The goal is a volume per atom of 20.43 Å³, within 0.40 Å³. We test 9 crystals that contain platinum one by one, using r2SCAN in VASP.

Below, each candidate appears with its known mean atomic mass.

```
candidate              mean atomic mass (u)
LuPtBi (half-Heusler)                 193.0
TaPt2Si3 (Pmc2_1)                     109.2
MnFeNi9Pt (P4mm)                       69.5
MnPtSn (P4_2/mmc)                     122.9
Mg2Co3Pt3C2 (P-4m2)                    83.5
PdPt3SiGe3 (I4mm)                     117.2
Fe3Co2Ni6Pt (Pm)                       69.4
LiGa2Pt (Heusler)                      85.4
Ti3Pt (Pm-3n)                          84.7
```

The choice follows a trend from earlier results for crystals that contain platinum: where the mean atomic mass is higher, the volume per atom is mostly larger. The first candidate is Ti3Pt. Its volume per atom comes out at 15.86 Å³. Since this is too low, a crystal with a higher mean atomic mass is taken next: MnPtSn, with a mean atomic mass of 122.9 u, which gives 20.32 Å³. It meets the target within the tolerance. The search ends after two runs.